Search over pressure for Ga2BiAs (P-4m2). Target change in volume per atom: −2.5 % within 0.1 %. Each run is an r2SCAN calculation in the unnamed code. The available settings are 0.5, 1, 1.5 and 2 GPa. No others can be run.

The first run is at 0.5 GPa. It gives −0.9 %. Run one was at an extreme setting. The value was above the target. Only one direction is left to search. 1.5 GPa was tried next. Result: −2.6 %. This is close enough. The search is complete after two runs. Interpolation between the runs puts exactly −2.5 % at about 1.441 GPa.